### Finding the thickness of a film with (010) faces at which Fe2CoNi (Cm) has a given density of states near the Fermi level

We want the density of states near the Fermi level of Fe2CoNi (Cm) to be 0.965 states/eV per atom, within 0.007 states/eV per atom. The question is which thickness of a film with (010) faces gives this. Calculations with PBE in the unnamed code answer it. A calculation is possible at 3.8, 5, 6.3 and 7.5 Å, but at no other setting.

Start with 6.3 Å. The calculation returns 0.995 states/eV per atom. The value exceeds the target. A second point is needed to see the trend. At 5 Å we get 1.101 states/eV per atom.

Wrong direction. Next is 7.5 Å, on the other side, which gives 0.963 states/eV per atom. That is within the tolerance, and no further run is needed.